There are 11 crystals with the Heusler structure to choose from. We want one whose elastic constant C44 is 31.79 GPa, to within 2.00 GPa. The elastic constant C44 is calculated for each candidate in turn, with GPAW at the r2SCAN level. We already have mean nearest-neighbour distances for all candidates from earlier calculations. They are listed below.

| candidate | mean nearest-neighbour distance (Å) |
|---|---|
| ZrAlCu2 | 2.689 |
| LiCo2Si | 2.353 |
| LiGa2Rh | 2.605 |
| LiZn2Rh | 2.588 |
| LiPd2Sb | 2.743 |
| LiIn2Rh | 2.803 |
| LiNi2Sn | 2.576 |
| Mg2MnIn | 2.974 |
| LiGa2Ir | 2.612 |
| LiGa2Co | 2.522 |
| Ca2LiIn | 3.341 |

The choice is guided by earlier results for crystals with the Heusler structure. They show that a larger mean nearest-neighbour distance mostly comes with a lower elastic constant C44.

1. We start with LiGa2Rh. The result is 86.46 GPa.
2. This is too high. So we pick a crystal with a larger mean nearest-neighbour distance: Mg2MnIn, at 2.974 Å. It gives 41.86 GPa.
3. Too high. We move to a larger mean nearest-neighbour distance and try Ca2LiIn (3.341 Å). The result is 32.02 GPa.

This crystal matches the target within the tolerance. The search is done.